A Debye temperature of 164.17 K, within 4.00 K, was sought among 10 crystals that contain selenium by calculating one candidate at a time with r2SCAN in VASP. The volume per atom of each candidate, as known from earlier calculations, is listed in the following table.

```
candidate           volume per atom (Å³)
CaSn3Se4 (Pm-3m)                    27.1
HfSe (WC type)                      19.2
Cd3SeS2 (Imm2)                      26.6
PdPt3Se8 (R-3)                      19.8
Cd2HgSe3 (P3m1)                     29.2
Cd2HgSeS2 (P3m1)                    26.8
Sc2AgAsSe2 (I-4m2)                  27.8
InCuSeS (Pmm2)                      22.8
Al2AgAsSe2 (I-4m2)                  24.1
Cd4SeS3 (P3m1)                      26.3
```

The selection was guided by earlier results for crystals that contain selenium, in which a larger volume per atom is mostly accompanied by a lower Debye temperature.

The calculation for Al2AgAsSe2, taken first, gave 264.01 K.

The target having been exceeded, Cd2HgSe3 was chosen for its larger volume per atom of 29.2 Å³. Its calculation gave 166.68 K.

This crystal was therefore identified as the one sought, after two runs.